### Which share of Ag replaced by Cu gives AgBr (zinc blende) the wanted Young's modulus

The target is a Young's modulus of 23.63 GPa for AgBr (zinc blende), within 1.00 GPa, and the setting to find is the share of Ag replaced by Cu. The runs used PBEsol in the unnamed code. The setup allows runs at 0, 25, 50, 75 and 100 % and at no other settings.

I started at 100 %, which gives 35.48 GPa. With the first run at the limit of the range giving a value that was too high, every remaining setting lies on one side of it. Next in line was 50 %, which gave 19.51 GPa. With the target between the results at 50 % and 100 %, the next setting is 75 %, giving 24.20 GPa. That is within the tolerance of the target, so the search ends here.